### The strain along [010] under uniaxial stress at which Ta3Nb2C5 (C2/m) reaches a set volume per atom

The target is a volume per atom of 11.25 Å³ for Ta3Nb2C5 (C2/m), with a tolerance of 0.01 Å³. The setting varied is the strain along [010] under uniaxial stress. Each run uses r2SCAN in VASP 6.6.1. Calculations are available only at -1, 0, +1 and +2 %.

The starting point is 0 %. There the value is 11.19 Å³. A result that is too low calls for a change of setting. The change is chosen because stretching a crystal usually gives it more volume. +2 % is taken next. It yields 11.31 Å³.

By a straight line through the last two results, the target lies at about +1.0 %. Of the available settings, +1 % is nearest. It yields 11.25 Å³. This value is close enough to the target. The search is complete.